For Al2GaN3 (P3m1), the biaxial strain in the (11-20) plane giving a band gap of 3.052 eV within 0.020 eV is located with PBE calculations in CP2K. Prior to these calculations, the structures were relaxed with PBEsol. Calculations are available only at -1, 0, +1 and +2 %.

We start at +1 %, which gives 2.791 eV. The value is too low. Since a single run gives no direction, a second run follows at -1 %, giving 3.038 eV. This meets the target within tolerance, which ends the search.